**Finding a target Debye temperature among crystals of space group R-3m**

The aim was to find which of 10 crystals of space group R-3m had a Debye temperature of 145.19 K, within 20.00 K. The Debye temperature was calculated for one candidate at a time with PBEsol in VASP.

Before the search, the mean nearest-neighbour distance of each candidate was already known from earlier calculations:

```
candidate  mean nearest-neighbour distance (Å)
TaMo2B6                                   1.95
ZrVN2                                     2.14
MgCdSe2                                   2.76
CsBiTe2                                   3.30
GaN                                       1.74
GaP                                       2.29
GaAs                                      2.46
Y2HfB6                                    2.08
Li4BrN                                    2.10
InAlN2                                    2.14
```

Candidates were chosen using a trend seen in earlier results for crystals of space group R-3m, where a larger mean nearest-neighbour distance mostly came with a lower Debye temperature.

The search began with GaP, whose Debye temperature came out as 432.19 K. The result was above the target, and the next candidate was chosen with a larger mean nearest-neighbour distance. This was MgCdSe2 (2.76 Å), which gave 301.38 K. Since the value was too high, CsBiTe2 was calculated next, as its mean nearest-neighbour distance of 3.30 Å was larger. The result was 148.61 K. With this, the crystal matching 145.19 K had been found, after three runs.